We're looking through 14 crystals of two elements for a mean nearest-neighbour distance of 3.5624 Å, with a tolerance of 0.0200 Å. The mean nearest-neighbour distance of each candidate is calculated with PET-OMat-S in UPET as we go. Each candidate comes with a known mean atomic mass:

| candidate | structure | mean atomic mass (u) |
|---|---|---|
| LaBi3 | Cu3Au type | 191.5 |
| Al8Co3 | C2/m | 35.7 |
| Ni3Pd2 | Immm | 77.8 |
| FeSn | CsCl type | 87.3 |
| Co3Cu | Cmmm | 60.1 |
| ZrGa8 | I4/mmm | 72.1 |
| MnCo2 | CdI2 type | 57.6 |
| CoAg | P4/nmm | 83.4 |
| TaMo2 | I4/mmm | 124.3 |
| Mn3Fe | Fm-3m | 55.2 |
| CuSn | R-3m | 91.1 |
| MnF2 | rutile | 31.0 |
| NaH | rock salt | 12.0 |
| NiPd5 | P-3m1 | 98.5 |

Because earlier results for crystals of two elements show a higher mean atomic mass mostly paired with a larger mean nearest-neighbour distance, the mean atomic mass guides which candidate to try.

First up is NiPd5, at 2.6758 Å. This undershoots. The search turns to LaBi3, whose mean atomic mass is higher at 191.5 u. The result is 3.5506 Å. So the search is over, since this crystal is the one being looked for.